**Locating the biaxial strain in the (0001) plane that gives TiSe2 (CdI2 type) a chosen density**

The aim is to find the biaxial strain in the (0001) plane at which the density of TiSe2 (CdI2 type) reaches 5.699 g/cm³, to within 0.010 g/cm³. Calculations with LDA in CP2K 2026.2 are used for this. The available settings are limited to -1.5, -0.75, 0, +0.75 and +1.5 %.

At -0.75 %, the first result is 5.728 g/cm³.

The value so far is too high. Since stretching a crystal usually lowers its density, the next setting is 0 %, which gives 5.668 g/cm³. Between -0.75 % and 0 % the result crosses 5.699 g/cm³, but no available setting gets close enough. The nearer of the two is -0.75 % (5.728 g/cm³). A straight-line estimate places the target at about -0.39 %.